This section looks for the pressure that gives RbKBrF (Pmmm) a lattice parameter b of 4.9298 Å, allowing a tolerance of 0.0060 Å. The calculations were carried out with PBEsol in VASP. Only a fixed set of settings was available for the calculations, namely 0, 1, 2 and 3 GPa, so the answer has to be one of these.

The first run, at 0 GPa, gives 4.9426 Å. It is known that pressure usually shortens the lattice parameters. As the result up to this point was too high, this pointed towards 1 GPa, which gave 4.9119 Å. The search found no setting within the tolerance. The results for 0 GPa and 1 GPa, which are neighbours, lie on either side of the target of 4.9298 Å. Of these, 0 GPa is closer, with 4.9426 Å. By linear interpolation, the target would be reached at about 0.4 GPa.